Our aim was to find a candidate among 10 crystals of two elements with a basal-plane Drude plasma energy within 0.20 eV of 5.89 eV. The calculations were done one crystal at a time in SIESTA with vdW-DF-cx.

Earlier calculations give us the volume per atom of each candidate, listed in the following table.

| candidate | volume per atom (Å³) |
|---|---|
| TaS2 (R3m) | 18.7 |
| NbIr (P4/mmm) | 15.7 |
| PtTe2 (CdI2 type) | 25.2 |
| BiI2 (I4/mmm) | 33.1 |
| TiAl (P4/mmm) | 16.1 |
| SbI2 (I4/mmm) | 32.0 |
| NbS2 (R3m) | 18.8 |
| PdTe2 (CdI2 type) | 24.8 |
| LaI2 (I4/mmm) | 34.4 |
| CuIr (P4/mmm) | 13.1 |

To pick candidates, we used a trend from earlier results for crystals of two elements. There, a larger volume per atom mostly comes with a lower basal-plane Drude plasma energy.

The first candidate is CuIr, and its basal-plane Drude plasma energy comes out as 8.12 eV.

The value is above the target, so we picked PdTe2, which has a larger volume per atom (24.8 Å³). Its result is 5.85 eV.

That is close enough, so this is the one.